Reaching a target density in ScAl2InO6 (R3) by adjusting the biaxial strain in the (0001) plane

We seek the biaxial strain in the (0001) plane at which ScAl2InO6 (R3) has a density of 5.271 g/cm³, to within 0.010 g/cm³. The answer comes from PBEsol calculations run in VASP 6.6.1. The accessible settings are limited to -3, -2, -1 and 0 %.

The first setting tried is 0 %. It gives 5.148 g/cm³. So far the value is too low. The relevant fact is that stretching a crystal usually lowers its density. Accordingly, −2 % is tried next. Its result is 5.276 g/cm³. This result is within the tolerance. No further run is needed.